The question is which of 12 films with (110) faces has a band gap of 1.91 eV, within 0.10 eV. I calculated candidates one at a time using LDA in GPAW. For each candidate, the mean nearest-neighbour distance from earlier calculations is as follows.

| candidate | crystal structure | film | mean nearest-neighbour distance (Å) |
|---|---|---|---|
| CdF2(110) | fluorite | 5.6 Å | 2.2457 |
| ZnTe(110) | zinc blende | 4.2 Å | 2.5168 |
| BeSe(110) | zinc blende | 3.6 Å | 2.1117 |
| WMo(110) | – | 9 Å, W at the surface | 2.6382 |
| InCuTe2(110) | I-42d | 4.3 Å | 2.5346 |
| ZnSe(110) | zinc blende | 5.9 Å | 2.3630 |
| Al2CoCu(110) | P4/mmm | 4.0 Å | 2.4473 |
| TaNbC2(110) | P4/mmm | 8.9 Å | 2.1115 |
| AlAs(110) | zinc blende | 4.0 Å | 2.3774 |
| AgGaS2(110) | I-42d | 4.0 Å | 2.2671 |
| Al2CuAg(110) | – | 8 Å, Ag at the surface | 2.5883 |
| Ag(110) | fcc | 8.5 Å | 2.7645 |

I chose the next candidate using a trend from earlier results for films with (110) faces: where the mean nearest-neighbour distance is larger, the band gap is mostly smaller.

I began with Al2CoCu(110) and got 0.00 eV.

Since the result is below the target, I picked BeSe(110), with a smaller mean nearest-neighbour distance of 2.1117 Å. Its result is 3.27 eV.

Linear estimate: mean nearest-neighbour distance of about 2.2513 Å. Nearest candidate left: CdF2(110) (2.2457 Å), result 2.79 eV.

Too high. I moved to AlAs(110), whose mean nearest-neighbour distance is larger at 2.3774 Å, and got 1.87 eV.

This crystal is the match, and the search is finished after four runs.